This section follows a search for the biaxial strain in the (0001) plane that gives AlBO3 (R-3c) a band gap of 5.93 eV, within 0.01 eV, the band gap being calculated with RPBE in Quantum ESPRESSO. Before these calculations were made, the structures had been relaxed with a different method, PBEsol. The search is confined to the settings -3, -1.5, 0, +1.5 and +3 %, since these are the only ones at which a run can be made.

Starting at 0 %, one obtains 6.01 eV. This is too high, and since a single run does not show which way to go, a second run is made at +3 %. It gives 5.81 eV. On a linear estimate based on the last two runs the target lies at roughly +1.2 %. Of the settings available, +1.5 % comes closest, and there the result is 5.93 eV. With this value inside the tolerance, the search comes to an end.

The table below summarises the full sequence of runs just described, from the first to the last.

\begin{tabular}{lr}
\hline
strain (\%) & band gap (eV) \\
\hline
0 & 6.01 \\
3 & 5.81 \\
1.5 & 5.93 \\
\hline
\end{tabular}